This memo records a search for the biaxial strain in the (010) plane at which P (Cmce) has a density of 2.86 g/cm³, within 0.01 g/cm³, using PBE+D4 in CP2K. Calculations can be carried out for 0, +0.8, +1.6 and +2.4 % only, and at no other setting.

The search starts at 0 %, which gives 2.91 g/cm³. Status: too high. Because stretching a crystal usually lowers its density, the search moves to +0.8 %, which yields 2.87 g/cm³. This satisfies the tolerance, so no further runs are needed. Total: two runs.